Which of 9 crystals of the CsCl type has a maximum zone-centre phonon frequency without LO shift of 253.20 cm⁻¹, within 3.00 cm⁻¹? The maximum zone-centre phonon frequency without LO shift is calculated with PBEsol in VASP, one candidate at a time.

Values of bulk modulus from earlier calculations are available for all candidates and are shown in the following table.

```
candidate,bulk modulus (GPa)
TiCu,142
LuMg,47
CsBr,16
HfCo,166
VMn,267
NbV,186
MnCo,222
SrLi,13
TiFe,211
```

Among crystals of the CsCl type, a higher bulk modulus has mostly gone with a higher maximum zone-centre phonon frequency without LO shift in earlier results, and the search uses this as a guide.

We start with LuMg: 226.46 cm⁻¹. Too low. Next is TiCu, whose bulk modulus is higher at 142 GPa. Result: 206.06 cm⁻¹. For TiCu, the rule of thumb fails: the result moved away from the target. The bulk modulus alone does not settle the matter, so the search goes on. Since the value is below the target, the next candidate has a higher bulk modulus: TiFe at 211 GPa, giving 252.38 cm⁻¹. The search therefore ends: this is the crystal sought.